At which strain along [010] under uniaxial stress does the mean nearest-neighbour distance of SrSn2PbO6 (Amm2) reach 2.1778 Å, within 0.0006 Å? To answer this, we ran MACE-MPA-0 calculations in MACE 0.3.16. Keep in mind that results exist only at -1.5, 0, +1.5 and +3 %.

The first run, at +3 %, gives 2.1805 Å.

The value so far is too high. Since stretching a crystal usually moves its atoms apart, the next setting to try is +1.5 %, which gives 2.1775 Å.

It is within the tolerance, so the search is done after two runs.

By interpolation between runs, the setting for exactly 2.1778 Å is about +1.65 %.